# Finding the pressure that gives OsTcO6 (P4/mmm) a target volume per atom

The goal is the pressure that brings the volume per atom of OsTcO6 (P4/mmm) to 12.537 Å³, within 0.040 Å³. We calculate with PET-MAD-S 1.6 in UPET. The data set contains runs at 0, 4, 8 and 16 GPa only.

The search begins at 4 GPa, which gives 12.759 Å³.
So far the result is too high. Because pressure lowers the volume per atom, the next run uses 8 GPa and obtains 12.564 Å³.
With 12.564 Å³ at 8 GPa, the result lies within the tolerance, and the search ends after two runs.